## Screening crystals of two elements for a target density

The target is a density of 10.78 g/cm³, within 0.30 g/cm³. There are 10 crystals of two elements to choose from. Each is calculated in turn with PBE in VASP. The candidates and their known mean atomic masses are listed below.

\begin{tabular}{lr}
\hline
candidate & mean atomic mass (u) \\
\hline
AlRu5 (P4/mmm) & 89 \\
Al2Te (antifluorite) & 61 \\
In2C (antifluorite) & 81 \\
ZrB (R-3m) & 51 \\
Ga3O2 (P-3m1) & 48 \\
MgSe2 (Pnnm) & 61 \\
Sc3Si2 (R-3c) & 38 \\
Ca3Cl2 (Amm2) & 38 \\
CuH2 (P6/mmm) & 22 \\
RuSn (WC type) & 110 \\
\hline
\end{tabular}

For crystals of two elements, earlier results link the mean atomic mass and the density. A higher mean atomic mass mostly means a higher density. The choice of candidates follows this rule. ZrB is the first candidate. It gives 6.09 g/cm³. Since the value is too low, we move to a higher mean atomic mass. The candidate is AlRu5 (89 u), which gives 10.62 g/cm³. This crystal meets the target. The search took two runs.